A band gap of 4.7 eV, to within 0.2 eV, is sought among 15 films that contain oxygen. One candidate at a time is calculated with r2SCAN in the unnamed code.

The table below lists the candidates together with their mean nearest-neighbour distance, as obtained in earlier calculations.

| candidate | crystal structure | film | mean nearest-neighbour distance (Å) |
|---|---|---|---|
| MgO(110) | rock salt | 16.4 Å | 2.0620 |
| SrCu2O3(100) | Pmmn | 9.9 Å | 1.9888 |
| NaAlO2(11-20) | R-3m | 4.3 Å | 1.9400 |
| PaSO(110) | half-Heusler | 6.3 Å | 2.4110 |
| HfO2(100) | Pca2_1 | 13.2 Å | 2.0075 |
| ZrTiO4(100) | Pmn2_1 | 3.9 Å | 1.8377 |
| Sr2ZrTiO6(100) | I4/m | 11.4 Å | 2.0480 |
| MoO2(110) | fluorite | 8.7 Å | 2.0634 |
| Sr3SiO(001) | Pnma | 7.0 Å | 2.5974 |
| InCuO2(11-20) | R-3m | 9.9 Å | 1.9002 |
| GeO2(101) | P4_12_12 | 12.3 Å | 1.7593 |
| ScPO4(100) | I-4 | 11.4 Å | 1.5924 |
| TiGeO4(010) | Cmmm | 12.9 Å | 1.8585 |
| ThSeO(100) | P4/nmm | 6.0 Å | 2.5194 |
| LaAgSO(100) | P4/nmm | 8.2 Å | 2.4052 |

Earlier results for films that contain oxygen show that a larger mean nearest-neighbour distance mostly goes with a smaller band gap. This is used to guide the choice of candidates.

1. A first calculation is made for Sr2ZrTiO6(100), giving 3.4 eV.
2. Since the result is too low, a smaller mean nearest-neighbour distance is required. The candidate ZrTiO4(100) (1.8377 Å) gives 4.7 eV.

This is the crystal that was sought, and the search ends after two runs.